## Locating the biaxial strain in the (010) plane at which Al2CoNi (P2/m) reaches a set strain normal to the plane

The task is to find the biaxial strain in the (010) plane that puts the strain normal to the plane of Al2CoNi (P2/m) at 1.5 %, with a tolerance of 0.1 %. We calculate with PBE, using VASP. The available settings are -1.5, -0.75, +0.75 and +1.5 %. There are no runs at any other setting.

Starting point: +1.5 %, which gives -1.1 %. We know that a crystal that is stretched in a plane usually gets thinner across it. With the current value too low, that points to -0.75 %, and the run there gives 0.8 %.

A linear estimate from the last two runs gives about -1.58 %. The closest available setting is -1.5 %, and it gives 1.5 %. That is close enough to 1.5 %, within the tolerance, so the search ends after three runs.